# A target effective hole mass among crystals that contain gallium

The goal is to find, among 11 crystals that contain gallium, a crystal whose effective hole mass is 1.054 mₑ to within 0.050 mₑ. The effective hole mass was computed with r2SCAN+rVV10 in VASP, candidate by candidate. The crystal structures were relaxed beforehand with a different method, PBEsol.

These are the minimum direct gap values from earlier calculations, one per candidate:

```
candidate       structure  minimum direct gap (eV)
Al5Ga2InSb2As6         Pm                      1.0
Ga3InP4               R3m                      1.5
AlGa5P6              P3m1                      1.8
YScGaN3              Imm2                      2.1
Y2ScGaN4              R3m                      1.8
Al2Ga2InP5          I-4m2                      1.6
Ga4Sb2AsP              Cm                      0.6
AlGaBi2O6              R3                      3.6
Ga2S3                  Cc                      2.3
GaInO3           P6_3/mmc                      2.4
GaAlP2              I-42d                      1.9
```

What helps here is that, in earlier results for crystals that contain gallium, a larger minimum direct gap has mostly come with a larger effective hole mass. So the minimum direct gap can guide which one to check.

The first candidate is Ga3InP4, and its effective hole mass comes out at 0.262 mₑ. Too low. Moving to a larger minimum direct gap, the next candidate is GaInO3 (2.4 eV), which gives 1.588 mₑ. Since the result is above the target, I picked a crystal with a smaller minimum direct gap, Al2Ga2InP5 with 1.6 eV, and got 0.298 mₑ. Going by a straight line through the last two results, the target sits at roughly 2.1 eV in minimum direct gap. Next is YScGaN3 (2.1 eV), the closest match left, at 0.477 mₑ. That's too low, so next is a crystal with a larger minimum direct gap: Ga2S3, at 2.3 eV. It gives 0.775 mₑ. After five runs, I have to report that the search came up empty. The results and the search rule both point to a minimum direct gap somewhere between 2.3 eV and 2.4 eV, and there's no untried candidate in that interval. Ga2S3's value of 0.775 mₑ was the nearest we got.